### Which of the crystals of space group Fm-3m has the wanted bulk modulus

Our goal is a crystal with a bulk modulus of 25.9 GPa, allowing 6.0 GPa either way. There are 10 crystals of space group Fm-3m to choose from, and each calculation, done with MACE-MPA-0 in MACE, covers one of them.

We start from the mean nearest-neighbour distance of the candidates, which earlier calculations provide:

| candidate | mean nearest-neighbour distance (Å) |
|---|---|
| Ba2NbRuO6 | 2.21 |
| SrTi2SnO6 | 2.14 |
| NaNdZr2O6 | 2.25 |
| Rb2TaNbO6 | 2.21 |
| Li3Pb | 2.92 |
| K2NbSbO6 | 2.18 |
| Cs2TeI6 | 3.27 |
| Li6FeCl8 | 2.54 |
| Ba2ZnSeO6 | 2.10 |
| CsLiTa2O6 | 2.20 |

To choose the next candidate, we use a trend from earlier results for crystals of space group Fm-3m: where the mean nearest-neighbour distance is larger, the bulk modulus is mostly lower. As a first try we take K2NbSbO6. The calculated bulk modulus is 148.9 GPa. Too high a result points to a larger mean nearest-neighbour distance, and Li3Pb, at 2.92 Å, is calculated next, yielding 22.1 GPa. This crystal meets the target, and we have found it after two runs.